Runs with PBEsol in the unnamed code determine the pressure at which Sr2CaF6 (Immm) has a density of 4.50 g/cm³, within 0.03 g/cm³. Only the settings 0, 5, 10 and 15 GPa are available for this search.

Starting at 15 GPa, the calculation gives 4.66 g/cm³.
The value so far is too high. Since pressure raises the density, the search moves to 5 GPa, which gives 4.28 g/cm³.
A linear estimate from the last two runs puts the target near 10.8 GPa. The run at 10 GPa, the closest setting available, gives 4.48 g/cm³.
This lies within the tolerance, so the search stops here.

The table that follows collects the runs described above in chronological order.

\begin{tabular}{lr}
\hline
pressure (GPa) & density (g/cm³) \\
\hline
15 & 4.66 \\
5 & 4.28 \\
10 & 4.48 \\
\hline
\end{tabular}